The question considered here is at which pressure the mean nearest-neighbour distance of YScAlN3 (Imm2) reaches 2.128 Å, to within 0.002 Å. It is answered by calculations with PBEsol in Quantum ESPRESSO. Only the settings 0, 4, 8 and 12 GPa are accessible to calculation.

The search begins at 4 GPa, where the value obtained is 2.141 Å. The next run uses 8 GPa and gives 2.129 Å. This setting was chosen because the value so far was too high, and pressure usually brings the atoms closer together. The deviation from the target is within the tolerance, and the search ends here.